The question considered is which of 11 films that contain beryllium reaches an electron affinity of 3.12 eV, with a tolerance of 0.06 eV. The electron affinity is computed candidate by candidate, with r2SCAN in the unnamed plane-wave code. Values of mean nearest-neighbour distance from earlier calculations are available for all candidates and are shown here.

```
candidate,crystal structure,film,mean nearest-neighbour distance (Å)
Zn2BeSe2S(11-20),P3m1,9.5 Å,2.2532
Zn4BeTe2Se3(100),Imm2,6.1 Å,2.4071
Zn2BeTeSe2(11-20),P3m1,6.0 Å,2.3236
BeO(101),P4_2/mnm,4.6 Å,1.5181
BeSnSb2(110),I-42d,19.2 Å,2.5427
ZnBeTe2(110),I-42d,8.3 Å,2.4577
BeCdSn2P4(100),I-4,11.3 Å,2.3231
BeCdHgSe3(11-20),P3m1,8.1 Å,2.4071
Be4CdSe2S3(11-20),R3m,7.2 Å,2.1165
BeAg2SnSe4(100),I-4,5.9 Å,2.3718
BeAg2SnS4(100),I-4,11.3 Å,2.2224
```

In earlier results for films that contain beryllium, the electron affinity was mostly larger when the mean nearest-neighbour distance was larger. This tendency is used to select among the candidates.

The search starts with Zn2BeSe2S(11-20), which gives 3.22 eV. The value is above the target. Next comes a crystal with a smaller mean nearest-neighbour distance: BeAg2SnS4(100), at 2.2224 Å. Its result is 3.96 eV. Contrary to the tendency assumed, BeAg2SnS4(100) gives a result further from the target. Other factors besides the mean nearest-neighbour distance evidently play a part. As the result exceeds the target, the next candidate should have a smaller mean nearest-neighbour distance. Be4CdSe2S3(11-20), with 2.1165 Å, yields 3.12 eV. This crystal is the one that was sought, and the search ends here.